This search goes through 9 crystals of space group C2/m that contain germanium looking for a maximum zone-centre phonon frequency without LO shift of 365.5 cm⁻¹, within 20.0 cm⁻¹. We run PBEsol in the unnamed code on one candidate at a time. For each candidate, the mean nearest-neighbour distance is known from calculations done before. The values are:

\begin{tabular}{lr}
\hline
candidate & mean nearest-neighbour distance (Å) \\
\hline
SiGeSn & 2.4663 \\
Sr4GeSnO8 & 2.0811 \\
HfGeO4 & 1.8414 \\
Ca2Ge3O8 & 1.9446 \\
Pd5Si3Ge2 & 2.4330 \\
Sc2Ge2O7 & 1.8103 \\
ZrHfGe2O8 & 1.9327 \\
Pt4SiGe & 2.4569 \\
Mg2GeSnO6 & 1.9849 \\
\hline
\end{tabular}

For crystals of space group C2/m that contain germanium, past results suggest that a lower maximum zone-centre phonon frequency without LO shift usually comes with a larger mean nearest-neighbour distance. We pick candidates with that in mind.

The first candidate is Mg2GeSnO6, and it gives 688.8 cm⁻¹.

Too high. Going to a larger mean nearest-neighbour distance, we tried Pd5Si3Ge2 (2.4330 Å) and got 382.0 cm⁻¹.

This crystal meets the target of 365.5 cm⁻¹, which completes the search.